Pressure as a handle on the mean nearest-neighbour distance of Al2GaInN4 (P-6m2)

Let's find, for Al2GaInN4 (P-6m2), the pressure at which the mean nearest-neighbour distance is 1.9683 Å, allowing 0.0010 Å either way. The calculations are done with PET-OMAD-S+D3(BJ) in UPET 0.3.1. Here the choice is fixed in advance: a run is possible at 0, 2, 4, 6 and 8 GPa and at no other setting.

Starting with 0 GPa, the result is 1.9902 Å. With the value too high, and given that pressure usually brings the atoms closer together, the next setting to try is 2 GPa. It gives 1.9846 Å.

If the change were linear, the target would be at about 7.8 GPa. Nearest to that is 8 GPa, and the run there gives 1.9687 Å. Close enough to 1.9683 Å, and the search ends after three runs.